Target: a minimum direct gap of 1.56 eV, within 0.04 eV, for Si (diamond). Setting varied: thickness of a hydrogen-capped film with (001) faces. Method: PBEsol in Quantum ESPRESSO 7.5. Only the settings 5.4, 6.8, 8.2 and 9.5 Å can be computed.

A first calculation at 5.4 Å returns 1.92 eV. Starting from an end of the range gave a value that was too high. All remaining settings lie on one side, and 6.8 Å is next. The result is 1.56 eV. The value falls within the tolerance, and no further runs are needed.